## Al2AsP (R3m): control of the mean nearest-neighbour distance by variation of the biaxial strain in the (0001) plane

The aim is to identify the biaxial strain in the (0001) plane for which the mean nearest-neighbour distance of Al2AsP (R3m) equals 2.3845 Å to within 0.0010 Å. This is addressed by calculations with VASP at the PBEsol level. The set of settings for which runs are possible is limited to -1, 0, +1 and +2 %.

At 0 %, a value of 2.3927 Å is obtained.

The last value was found to be too high. This points to the side of −1 %, because stretching a crystal usually moves its atoms apart, and a value of 2.3846 Å was obtained with that setting.

This is within the tolerance of the target, 2.3845 Å, and the search was ended after two runs.